### Strain along [001] under uniaxial stress needed for a chosen density in HfPtSi (Pnma)

For HfPtSi (Pnma), we look for the strain along [001] under uniaxial stress that brings the density to 14.203 g/cm³, to within 0.020 g/cm³, using PBEsol calculations in GPAW. Runs can be done only at -3, -1.5, 0, +1.5 and +3 %, and at no other settings.

Run one is at 0 % and comes out at 14.030 g/cm³.

So far the result is too low, and stretching a crystal usually lowers its density. That points to -3 %, and the run there gives 14.197 g/cm³. That falls within tolerance, which finishes the search in two runs.